## Identifying a crystal with a target mean nearest-neighbour distance among crystals with the rock-salt structure

The task was to identify which of 11 crystals with the rock-salt structure has a mean nearest-neighbour distance of 2.94 Å within 0.04 Å. The mean nearest-neighbour distance was computed successively for individual candidates with r2SCAN in VASP. The mean atomic mass of each candidate is already known and is listed below.

```
candidate,mean atomic mass (u)
InP,72.9
InN,64.4
CoH,30.0
HoBi,187.0
VN,32.5
PbS,119.6
NbP,61.9
TiGe,60.2
InAs,94.9
NdSe,111.6
LuTe,151.3
```

Earlier results establish a tendency within crystals with the rock-salt structure: those with a higher mean atomic mass mostly have a larger mean nearest-neighbour distance. The candidates were chosen with this in mind.

For TiGe, the first candidate, the calculation yields 2.59 Å. Since the result is too low, InAs, whose mean atomic mass is higher at 94.9 u, was calculated next, giving 2.84 Å. Fitting a straight line to the last two points, the target corresponds to a mean atomic mass near 108.8 u. NdSe, at 111.6 u, is the nearest candidate left and yields 3.01 Å. The search concluded without a match. On the basis of the results obtained and the rule that guided the selection, the desired crystal should have a mean atomic mass between 94.9 u and 111.6 u, but none of the untried candidates falls within this interval. The closest result was that of NdSe, at 3.01 Å.